Goal: find among 8 sheets that contain tungsten one with a band gap of 1.062 eV within 0.060 eV. Candidates are calculated one after another using revPBE in GPAW 26.7.0. The mean nearest-neighbour distance of each candidate is known from earlier calculations. The table below lists them.

```
candidate  mean nearest-neighbour distance (Å)
WMoTe4                                    2.74
WSe2                                      2.56
WMoSe4                                    2.55
ReWTe4                                    2.71
WTe2                                      2.75
WO2                                       2.06
PtWTe4                                    2.75
HfWTe4                                    2.80
```

For sheets that contain tungsten, earlier results link mean nearest-neighbour distance and band gap. A larger mean nearest-neighbour distance mostly means a smaller band gap. The next candidate is chosen on that basis.

Starting candidate: WO2, with 1.366 eV. That is too high. Next comes a crystal with a larger mean nearest-neighbour distance: WMoSe4, at 2.55 Å. It gives 1.410 eV. The result for WMoSe4 moved away from the target, against the rule of thumb. The mean nearest-neighbour distance is not all that counts. The search goes on. Since the result is too high, the search moves to a larger mean nearest-neighbour distance. The candidate WMoTe4, whose mean nearest-neighbour distance is 2.74 Å, gives 1.024 eV. This is the crystal that was looked for. The search ends here.